Our aim was to locate the strain along [001] under uniaxial stress at which TaNb3Ga4O16 (C2) has a minimum direct gap of 5.265 eV, allowing a deviation of 0.005 eV, and we did this through a series of evGW0@r2SCAN calculations in VASP. Structural relaxation had already been carried out with HSE06 before these values were calculated. The set of settings we were able to run comprises -3.6, -2.4, -1.2 and 0 % and nothing else.

Our starting point was 0 %, where the calculation gave 5.314 eV. After the first run, made at an extreme of the range, came out too high, the direction of the search was fixed, and the following run at -1.2 % produced 5.296 eV. A straight line through the last two runs reaches the target at about -3.3 %. The nearest available setting is -3.6 %, and the run there gave 5.223 eV. Drawing a straight line through the two most recent results puts the target near -2.2 %. We therefore chose -2.4 %, which is as close as the settings allow, and found 5.263 eV. That is close enough to the target of 5.265 eV, and no further runs were needed.